# Finding the share of As replaced by P that gives AlAsO4 (P3_121) its wanted formation energy

We ask at which share of As replaced by P the formation energy of AlAsO4 (P3_121) reaches -2.7010 eV/atom, within 0.0400 eV/atom, and answer this with calculations using PBEsol in Quantum ESPRESSO. Runs are available at 0, 33.3, 66.7 and 100 % and at no other settings.

The search starts at 33.3 %, where the result is -2.2049 eV/atom.

The first value is too high, but the way down is not yet clear. A run at 66.7 % gives -2.4515 eV/atom.

A further step in the same direction, to 100 %, follows and gives -2.6990 eV/atom.

The value now falls within the tolerance, which ends the search after three runs.